## A search over crystals that contain cadmium for a chosen band gap

In this exercise we look among 12 crystals that contain cadmium for one with a band gap of 1.05 eV, within 0.10 eV. The band gap is calculated for one candidate at a time with r2SCAN in GPAW. Before these calculations, all structures were relaxed with a different method, PBEsol.

We can use the mean atomic mass, which is already known for all candidates, and which the table below lists.

```
candidate,structure,mean atomic mass (u)
Mg3Cd3Te5Se,Cm,94
Cd4HgTe5,I-4,129
LiCdF3,cubic perovskite,35
BeCd2Te2Se,P3m1,95
ZnCd2Te3,I-4m2,112
CdHClO,P6_3mc,41
Al2CdS4,spinel,42
Zn7CdTe2S6,P3m1,64
GaCd2AgTe4,I-42m,114
K4CdP2,R-3m,47
Cd3Te2Se,P-6m2,112
CdTe,I-4m2,120
```

For crystals that contain cadmium, earlier results suggest that a higher mean atomic mass mostly goes with a smaller band gap. This trend helps us decide which candidate to try next.

The first candidate is ZnCd2Te3, and the calculation gives 1.37 eV. Because the value is above the target, we look for a higher mean atomic mass and take CdTe (120 u). Its result is 0.00 eV. A straight line through the last two results puts the target at a mean atomic mass of about 114 u. Of the candidates left, GaCd2AgTe4 is closest, at 114 u. It gives 0.97 eV. The search among the crystals is complete, since this one meets the target of 1.05 eV.